Finding the biaxial strain in the (010) plane that gives ScAl2GaN4 (Pm) a chosen density

We searched for the biaxial strain in the (010) plane that gave ScAl2GaN4 (Pm) a density of 3.90 g/cm³, within 0.02 g/cm³. The calculations used PBEsol in VASP. We could run the calculations at 0, +1.5, +3 and +4.5 % and at no other settings.

We started at +4.5 %. The result was 3.78 g/cm³.
The current value was too low. The next step followed from the fact that stretching a crystal usually lowers its density. We chose +1.5 %. It gave 3.95 g/cm³.
The linear estimate from the last two runs was about +2.4 %. The nearest setting we could use was +3 %. There the value was 3.87 g/cm³.
The search ended without a match. +1.5 % and +3 % sat next to each other, and the target of 3.90 g/cm³ lay between their results. Both missed the tolerance. +3 % was closer and gave 3.87 g/cm³. Straight-line interpolation placed the target near +2.4 %.